The task is to find a pressure for LiAuH2S2 (Pm). At that pressure, the volume per atom should be 12.56 Å³, within 0.10 Å³. Calculations with PBEsol in GPAW answer this. The settings at which a calculation may be performed are restricted to 0, 3, 6, 9 and 12 GPa.

The first result is 12.81 Å³. It comes from the run at 6 GPa. So far the result was too high. It is known that pressure lowers the volume per atom. That pointed to 9 GPa as the next setting. The run gave 12.24 Å³. Result: no setting fits. The neighbours 6 GPa and 9 GPa straddle the target of 12.56 Å³. Both miss it by more than the tolerance. The closer value is 12.81 Å³, for 6 GPa. A straight line between the two results reaches the target at about 7.3 GPa.